The question is at what pressure the lattice parameter c of HC4NCl (P-1) equals 9.29 Å, give or take 0.06 Å. Each run is an r2SCAN+D3(BJ) calculation in the unnamed code. Keep in mind that runs are restricted to 0, 2, 4 and 6 GPa.

A first run at 2 GPa comes out at 9.65 Å.

We are too high at the moment. Since pressure usually shortens the lattice parameters, 6 GPa is the sensible next step. It comes out at 9.12 Å.

Going by a straight line through the last two results, the target should be near 4.7 GPa. At 4 GPa, the nearest setting, we get 9.32 Å.

That is within the tolerance, so the search stops here.